Tuning the volume per atom of Ge3Sn (P2_1/m) by biaxial strain in the (001) plane

The volume per atom of Ge3Sn (P2_1/m) is to reach 25.388 Å³, within 0.040 Å³, by a suitable choice of biaxial strain in the (001) plane. Calculations with PET-OMAD-S in UPET 0.3.1 find it. We may compute the crystal at -0.8, 0, +0.8 and +1.6 % and at no other setting.

Start at +0.8 %: the result is 25.911 Å³.

So far the result is too high, and stretching a crystal usually gives it more volume. This points to -0.8 %, which gives 25.393 Å³.

This matches 25.388 Å³ within the tolerance, which ends the search.